The biaxial strain in the (110) plane at which the minimum optical phonon frequency of FeNi (P4/mmm) attains 214 cm⁻¹, within 1 cm⁻¹, was located by means of PBEsol calculations in the unnamed code. Runs are available at 0, +0.5, +1 and +1.5 % and at no other settings.

The search started at +1 %, where the value obtained was 204 cm⁻¹.

With the value too low and only one run available, the direction was uncertain, so a second calculation was carried out at +1.5 %. It gave 199 cm⁻¹.

From a linear estimate through the last two runs, the target should be reached at roughly 0.00 %. At 0 %, the closest accessible setting, the value was 214 cm⁻¹.

The result is within the tolerance, and no further runs were needed. In total the search took three runs.